# Screening single layers for a given electron affinity

This entry searches 14 single layers for one with an electron affinity of 5.127 eV, within 0.090 eV. Candidates are calculated one by one with PBE in GPAW. Geometries were not relaxed here. They were taken from a relaxation with rev-vdW-DF2. From earlier calculations, the candidates have the following values of band gap.

| candidate | band gap (eV) |
|---|---|
| TiGeO3 | 1.8 |
| GePbS3 | 2.2 |
| GeSnSb4Te8 | 0.6 |
| ZrSn2Se6 | 0.2 |
| GeS | 1.6 |
| GeC | 2.1 |
| ZnPtO2 | 0.6 |
| PbSb2Te4 | 0.8 |
| GaSe | 2.0 |
| ZrSe2 | 0.3 |
| MnSnCl6 | 1.2 |
| GaTe | 1.5 |
| SnSb2Te4 | 0.7 |
| FeBr3 | 0.2 |

For single layers, earlier results indicate that the electron affinity is mostly smaller where the band gap is larger. The search uses this to decide which candidate to try. Run 1 is GePbS3. Its electron affinity comes out as 3.427 eV. Too low, so the search moves to a smaller band gap. PbSb2Te4 has 0.8 eV and gives 4.289 eV. Too low. Next is a crystal with a smaller band gap, ZrSn2Se6 at 0.2 eV. Result: 5.503 eV. A straight line through the last two results puts the target at a band gap of about 0.4 eV. Of the candidates left, ZrSe2 comes nearest, with 0.3 eV. It gives 5.149 eV. This is the crystal searched for. The search ends.